### Finding the biaxial strain in the (0001) plane that gives GaInAsP (P3m1) a chosen density

Our question concerns GaInAsP (P3m1): which biaxial strain in the (0001) plane yields a density of 4.58 g/cm³ within 0.01 g/cm³? We proceed by running PBE calculations in VASP 6.6.1. Since calculations could be done at 0, +1, +2 and +3 % only, the question must be answered among these values.

The first run, at +1 %, gives 4.72 g/cm³. +3 % is the next choice: the value is too high, and stretching a crystal usually lowers its density. It yields 4.58 g/cm³. The result is therefore acceptable and no further runs are needed.